This search looks for the strain along [010] under uniaxial stress that gives GaInN2 (Pmc2_1) a volume per atom of 13.40 Å³. The tolerance is 0.01 Å³. Each run uses PET-MAD-S 1.6 in UPET. The search is limited to -1.5, -0.75, 0, +0.75 and +1.5 %. Runs cannot be made at any other setting.

The opening run uses −1.5 %. It yields 13.24 Å³.

So far the result is too low. Since stretching a crystal usually gives it more volume, the search moves to 0 %. That run gives 13.33 Å³.

A straight line through the last two runs reaches the target at about +1.17 %. The nearest available setting is +1.5 %. It gives 13.42 Å³.

The runs at 0 % and +1.5 % lie on either side of the target. The setting +0.75 % lies between them. There the value is 13.37 Å³.

Settings +0.75 % and +1.5 % are adjacent. One result lies above 13.40 Å³ and the other below. Neither falls within the tolerance. The search stops here. The nearest result is 13.42 Å³, from +1.5 %. A straight-line estimate for the target is about +1.20 %.